Here the biaxial strain in the (0001) plane serves as the setting to be tuned. The goal is a mean nearest-neighbour distance of 2.0182 Å for ScZn4InO7 (P6_3/mmc), within 0.0006 Å, as calculated with CHGNet 0.3.0 in the chgnet package. Each calculation must use one of the settings 0, +1, +2 and +3 %. Settings outside this list are not available.

The first run, at +3 %, gives 2.0201 Å. The value obtained so far was too high. It is known that stretching a crystal usually moves its atoms apart. The next run therefore used +1 %, on the side this points to. It gave 2.0146 Å. A linear estimate puts the target at roughly +2.3 %. The nearest setting, +2 %, gives 2.0171 Å. No available setting gives a result within the tolerance. The target of 2.0182 Å is bracketed by the neighbouring settings +2 % and +3 %. Of these, +2 % comes closest, with 2.0171 Å. A straight line through the two results meets the target at roughly +2.4 %.